The volume per atom of H5C9SClO (P-1) is to be brought to 11.1 Å³, within 0.1 Å³, by adjusting the pressure. Each run is a MACE-MPA-0+D3(BJ) calculation in MACE. Results can be obtained at 0, 1, 2, 3 and 4 GPa and at no other setting.

The first calculation, at 0 GPa, yields 11.8 Å³.

Given that pressure lowers the volume per atom, a value that is too high points towards 2 GPa. The run at that setting gives 10.6 Å³.

Drawing a straight line through the two latest results gives roughly 1.2 GPa. The run is made at 1 GPa, the nearest available, and returns 11.1 Å³.

That result lies within the tolerance, and the search is complete.